# On the strain along [0001] under uniaxial stress required for a given density in SiGe3 (P-6m2)

The question addressed here is what strain along [0001] under uniaxial stress gives SiGe3 (P-6m2) a density of 4.71 g/cm³, allowing a deviation of 0.01 g/cm³. It is answered by calculations with LDA in VASP 6.6.1. Calculations are available only at -2, -1, 0, +1 and +2 %.

The value obtained at 0 %, the starting point, is 4.68 g/cm³.

So far the value is too low. It is known that stretching a crystal usually lowers its density. The search therefore continues with -1 %, and the result is 4.71 g/cm³. This agrees with the target of 4.71 g/cm³ within the tolerance, and the search ends after two runs.